I wanted to find which of 14 crystals of two elements has a maximum atomic spin moment of 3.21 μB, within 0.10 μB, calculating the maximum atomic spin moment for one candidate at a time with r2SCAN+rVV10 in VASP 6.6.1. The crystal structures were relaxed beforehand with PBE. The table below gives the density of states near the Fermi level of each candidate, taken from earlier calculations.

<table>
<tr><th>candidate</th><th>structure</th><th>DOS within 0.2 eV of the Fermi level (states/eV per atom)</th></tr>
<tr><td>Co3N</td><td>P6_322</td><td>0.95</td></tr>
<tr><td>ZrCu</td><td>CsCl type</td><td>1.41</td></tr>
<tr><td>FeNi3</td><td>Cu3Au type</td><td>0.60</td></tr>
<tr><td>MnNi</td><td>P4/mmm</td><td>0.48</td></tr>
<tr><td>Fe3N</td><td>P6_322</td><td>0.60</td></tr>
<tr><td>FePt</td><td>P4/mmm</td><td>0.61</td></tr>
<tr><td>CoPd3</td><td>Cu3Au type</td><td>1.55</td></tr>
<tr><td>Fe4Co</td><td>I4/mmm</td><td>0.43</td></tr>
<tr><td>Fe2As</td><td>P4/nmm</td><td>0.68</td></tr>
<tr><td>MnCu5</td><td>P2/m</td><td>0.37</td></tr>
<tr><td>MnPd</td><td>P4/mmm</td><td>0.28</td></tr>
<tr><td>Fe3Ni2</td><td>C2/m</td><td>0.75</td></tr>
<tr><td>MnSi</td><td>P2_13</td><td>0.31</td></tr>
<tr><td>MnPt</td><td>P4/mmm</td><td>0.23</td></tr>
</table>

To choose among the candidates, I rely on earlier results for crystals of two elements, which show that those with a higher density of states near the Fermi level mostly have a smaller maximum atomic spin moment. I started with Fe3Ni2 and obtained 2.88 μB. Since the value falls short of the target, I took FePt, whose density of states near the Fermi level is lower at 0.61 states/eV per atom. The result was 3.25 μB. This crystal is the one I was looking for.